Among 12 tin-doped crystals that contain arsenic, we look for a substitution energy of 0.60 eV, within 0.03 eV, by computing one candidate at a time with PET-OMat-S in UPET.

The following table collects the change in volume per atom of each candidate as obtained in earlier calculations.

| candidate | crystal structure | defect | change in volume (%) |
|---|---|---|---|
| SrAuAs | Cmcm | Sn-doped, +3% biaxial strain in the (10-10) plane, cell of 24 atoms | 0.8 |
| In3SbAs2 | P3m1 | Sn-doped, cell of 24 atoms | -0.1 |
| Ag3AsO4 | P-43n | Sn-doped, cell of 32 atoms | 0.5 |
| Ga4In2As3P3 | P3m1 | Sn-doped, cell of 36 atoms | 0.3 |
| Al3SbAs2 | Imm2 | Sn-doped, cell of 30 atoms | 0.2 |
| Ga3In2AsN4 | P1 | Sn-doped, cell of 30 atoms | 2.3 |
| Al2In4SbAs5 | Cm | Sn-doped, cell of 24 atoms | 2.8 |
| Al4As3P | R3m | Sn-doped, +3% biaxial strain in the (0001) plane, cell of 32 atoms | 0.7 |
| In6Sb2As3P | P3m1 | Sn-doped, cell of 36 atoms | 0.5 |
| AlInAsP | Pm | Sn-doped, cell of 24 atoms | 2.2 |
| Al3In3SbAs3P2 | P31m | Sn-doped, cell of 36 atoms | 1.6 |
| GaInSbAs | R3m | Sn-doped, cell of 28 atoms | -0.4 |

We select candidates using earlier results for tin-doped crystals that contain arsenic, in which a larger change in volume per atom mostly accompanies a higher substitution energy.

1. Our first calculation, for Sn-doped Al4As3P, gives 1.22 eV.
2. A smaller change in volume per atom should lower the result, so we calculate Sn-doped GaInSbAs, with -0.4 %, and find 0.60 eV.

This crystal is therefore the one we look for, and the search ends.